### Search for the biaxial strain in the (001) plane that gives V3B4 (Immm) a target in-plane stress

Sought: the biaxial strain in the (001) plane at which the in-plane stress of V3B4 (Immm) reaches −8.40 GPa, within 1.00 GPa. This is answered by calculations with PBEsol in GPAW 26.7.0. Calculations are possible at -1.6, -0.8, +0.8 and +1.6 % and at no other setting.

A first run at +1.6 % gives 10.27 GPa. The value so far is too high. Since more stretching needs more tensile stress, −0.8 % was run next. It gave −5.69 GPa. The last change moved toward the target without reaching it. At −1.6 %, further along, −11.76 GPa is obtained. −1.6 % and −0.8 % are neighbouring settings. The target of −8.40 GPa lies between their results, but neither is within the tolerance. The closest is −0.8 %, with −5.69 GPa. Linear interpolation between the two results puts the target at about −1.16 %.